## Choosing the pressure that gives Ru (hcp) a wanted Drude plasma energy

Here the task is to find which pressure gives Ru (hcp) a Drude plasma energy of 8.98 eV, within 0.01 eV, and PBEsol calculations in GPAW 26.7.0 do the work. Keep in mind, though, that runs are possible at 0, 2.5, 5 and 10 GPa and nowhere in between.

Our opening run at 0 GPa yields 8.92 eV. An extreme setting was tried first, and its value is too low. The search therefore moves to the remaining side, starting with 5 GPa, which yields 9.04 eV.

The linear estimate from the last two runs is about 2.5 GPa. We take 2.5 GPa, as close as we can get, which gives 8.98 eV. This lands close enough to 8.98 eV, so we are done after three runs.